Which of the crystals that contain chlorine has the wanted effective electron mass

We search 13 crystals that contain chlorine for an effective electron mass of 0.415 mₑ, within 0.020 mₑ, calculating one candidate at a time with PBEsol in GPAW. For reference, the table lists the band gap of each candidate, taken from earlier calculations.

| candidate | structure | band gap (eV) |
|---|---|---|
| Cs2CdPbCl6 | Fm-3m | 2.29 |
| Cs2ScCuCl6 | P-3m1 | 1.74 |
| CsPbI2Cl | Pmmm | 2.19 |
| Na6Te2ClO8F | Fm-3m | 2.95 |
| Cs3LuBr3Cl3 | R3m | 4.35 |
| Mg2PCl | P-6m2 | 1.15 |
| K4PCl | P-6m2 | 0.32 |
| BaCdCl2F2 | R-3m | 3.18 |
| Mg2SbCl | R3m | 0.56 |
| CsRbPbCl6 | F-43m | 1.27 |
| CsRbSnCl6 | F-43m | 2.52 |
| KAgCl2 | P4/mmm | 1.23 |
| CsTlCl3 | Fm-3m | 0.71 |

Among crystals that contain chlorine, a larger band gap has mostly gone together with a larger effective electron mass in earlier results. This trend, which we apply only within crystals that contain chlorine, guides our choice.

1. We start with BaCdCl2F2 and obtain an effective electron mass of 0.635 mₑ.
2. The result is too high, so we pick CsRbSnCl6, which has a smaller band gap of 2.52 eV. Its calculation gives 0.513 mₑ.
3. A linear estimate based on the last two results gives a band gap of about 1.99 eV, and CsPbI2Cl, with 2.19 eV, is closest among the remaining candidates. Its result is 0.772 mₑ.
4. With CsPbI2Cl, the value moved away from the target instead of towards it, which shows that the band gap is not the only factor. We continue the search. Since the result is above the target, we turn to a crystal with a smaller band gap, namely Mg2PCl (1.15 eV). It gives 0.285 mₑ.
5. Taking the last two results as points on a straight line places the target at a band gap near 1.43 eV. With 1.27 eV, CsRbPbCl6 is the nearest remaining candidate. It gives 0.422 mₑ.

This is the crystal we were looking for, so the search ends here after five runs.